**Finding the share of Cl replaced by Br that gives TiCl4 (P2/c) a wanted formation energy**

The aim is to find the share of Cl replaced by Br at which TiCl4 (P2/c) has a formation energy of −1.54 eV/atom, to within 0.01 eV/atom. Runs are made with PBE+D3(BJ) in GPAW 26.7.0. Only the following settings can be run: 0, 37.5, 50, 75 and 100 %.

Run 1 is at 75 %. It gives −1.48 eV/atom. Too high. One run alone does not tell which way to move, so a second run follows at 37.5 %, giving −1.58 eV/atom.

Drawing a straight line through the last two points puts the target near 52 %. We run at 50 %, the closest setting, and get −1.54 eV/atom. Since this lies within the tolerance, the setting is accepted and the search ends.

Below is the full list of runs, in the same order as they were made.

```
share replaced (%)  formation energy (eV/atom)
75                                       −1.48
37.5                                     −1.58
50                                       −1.54
```